Which shear strain between [010] and [100] gives Ni3Ag3Mo2 (Pm) a mean nearest-neighbour distance of 2.539 Å? A deviation of up to 0.001 Å is accepted. The mean nearest-neighbour distance is calculated with PET-OMat-S in UPET. The available settings are 0, +1.5, +3 and +4.5 %. No others can be computed.

Start at 0 %. This gives 2.542 Å. The value from the first run is too high. That run used an extreme setting, so every remaining setting lies on one side. We try +3 % next and get 2.533 Å. The linear estimate from the last two runs is about +1.0 %. We take +1.5 %, the nearest available, and obtain 2.539 Å. The target is 2.539 Å, and this result lies within the tolerance. We stop here.